The question is which of 14 crystals that contain tellurium has a density of 5.30 g/cm³, within 0.10 g/cm³. We calculate the density for one candidate at a time, with PET-OMAD-S in UPET. The following table gives the known mean atomic mass of the candidates.

```
candidate    structure  mean atomic mass (u)
Cd3TeS2          I-4m2                 88.16
Cd2TeS             R3m                 96.12
MgHgTe2         P6_3mc                120.02
Cd2Hg2Te3Se        R3m                135.97
Sc2GeTe2SeS       Imm2                 75.54
Ba4TeSe3         Pm-3m                114.23
Zn3CdTe2Se2       Cmm2                 90.21
Zn3HgTe4         P-43m                113.39
Li2Al2TeSe3         C2                 54.04
Mg4Te3Se          P3m1                 69.87
CdHgTeSe           R3m                129.89
ZnCd4Te5          Imm2                115.30
BiSbTe3           Immm                142.71
MgAg2SnTe4       I-42m                108.64
```

For crystals that contain tellurium, earlier results indicate that the density is mostly higher when the mean atomic mass is higher. The next candidate is chosen with this in mind.

We start with Cd2Hg2Te3Se and obtain a density of 6.85 g/cm³. Since we are above the target, we move to a lower mean atomic mass. Cd2TeS, at 96.12 u, gives 5.46 g/cm³. Linear estimate from the last two points: a mean atomic mass of about 91.53 u. The closest remaining candidate is Zn3CdTe2Se2, at 90.21 u, and it yields 5.64 g/cm³. Zn3CdTe2Se2 does not follow the rule of thumb: its result lies further from the target. This shows that the mean atomic mass is not all that matters. The search continues. We are above the target and go to a lower mean atomic mass: the calculation for Cd3TeS2, with a mean atomic mass of 88.16 u, yields 5.30 g/cm³. This crystal is therefore the one we were looking for, and the search ends after four runs.